Screening films with (11-20) faces by density of states near the Fermi level

Target: a density of states near the Fermi level of 0.56 states/eV per atom, within 0.02 states/eV per atom. The candidates are 8 films with (11-20) faces. We run r2SCAN calculations in GPAW, one crystal after another.

For each candidate, the mean nearest-neighbour distance is known from earlier calculations. The table lists these values.

| candidate | crystal structure | film | mean nearest-neighbour distance (Å) |
|---|---|---|---|
| HfSe(11-20) | WC type | 3.5 Å | 2.71 |
| AlB2(11-20) | P6/mmm | 6.0 Å | 1.90 |
| Ge5C(11-20) | P3m1 | 5.7 Å | 2.20 |
| TaNbC(11-20) | P3m1 | 4.7 Å | 2.09 |
| Al4CuRu(11-20) | R-3m | 6.1 Å | 2.46 |
| MoB2(11-20) | P6/mmm | 4.5 Å | 1.94 |
| MoP(11-20) | WC type | 4.8 Å | 2.40 |
| NbS(11-20) | WC type | 6.5 Å | 2.46 |

For films with (11-20) faces, earlier results link mean nearest-neighbour distance and density of states near the Fermi level. A larger mean nearest-neighbour distance usually means a higher density of states near the Fermi level. The choice follows that link. For HfSe(11-20), the first candidate, we get 1.16 states/eV per atom. Too high. We move to a smaller mean nearest-neighbour distance and try TaNbC(11-20) (2.09 Å). The result is 0.79 states/eV per atom. Above target. The next choice is AlB2(11-20), with a smaller mean nearest-neighbour distance of 1.90 Å. Its result is 0.22 states/eV per atom. A linear estimate from the last two points suggests a mean nearest-neighbour distance near 2.01 Å. The closest remaining crystal is MoB2(11-20), at 1.94 Å. The result is 0.57 states/eV per atom. This is the crystal the search was after. It took four runs to find it.